### Finding the biaxial strain in the (001) plane that gives NbW2 (I4/mmm) a target strain normal to the plane

For NbW2 (I4/mmm), I need the biaxial strain in the (001) plane that brings the strain normal to the plane to 1.3 %, within 0.1 %. The runs use PBE in CP2K 2026.2. Runs are possible at -1.6, -0.8, +0.8 and +1.6 % only.

First run, at +0.8 %: -0.6 %.
Current result: too low. Because a crystal that is stretched in a plane usually gets thinner across it, the next setting is -1.6 %. It gives 1.3 %.
That meets the target of 1.3 %, and I end the search.